Matching a required work function within a set of films that contain nitrogen

I ask which of 11 films that contain nitrogen has a work function of 3.46 eV, within 0.06 eV, and calculate the work function one candidate at a time with PBE in Quantum ESPRESSO 7.5. Earlier calculations give the mean nearest-neighbour distance for each candidate, as summarised below.

| candidate | crystal structure | film | mean nearest-neighbour distance (Å) |
|---|---|---|---|
| ZrN(110) | rock salt | 4.9 Å | 2.2272 |
| Zr2Ti3N5(100) | C2/m | 9.0 Å | 2.0529 |
| Hf2Ti3N5(110) | – | 8 Å, Hf at the surface | 2.1078 |
| Nb4CN2(100) | I4/mmm | 6.6 Å | 2.1266 |
| Nb5VN3(010) | Cm | 4.6 Å | 2.0213 |
| Zr2HfN3(001) | I4/mmm | 20.6 Å | 2.2522 |
| TaN(10-10) | P-62m | 15.1 Å | 2.0470 |
| Ta2WCN2(010) | Amm2 | 13.8 Å | 2.0471 |
| Ti6CN5(010) | C2/m | 4.5 Å | 2.0675 |
| Ti2CN(10-10) | P-3m1 | 5.2 Å | 2.0536 |
| B4AsPN2(11-20) | R3m | 4.5 Å | 1.6241 |

Among films that contain nitrogen, a larger mean nearest-neighbour distance has mostly gone with a smaller work function in earlier results, and I rely on this to choose among the candidates.

Zr2Ti3N5(100) is calculated first and gives 3.64 eV. The result exceeds the target. I therefore choose Hf2Ti3N5(110), whose mean nearest-neighbour distance is larger at 2.1078 Å, and obtain 3.64 eV. Since the value is too high, the next candidate should have a larger mean nearest-neighbour distance. I take Nb4CN2(100) (2.1266 Å), which yields 3.44 eV. The value agrees with 3.46 eV within the tolerance, so this crystal is the answer to the search.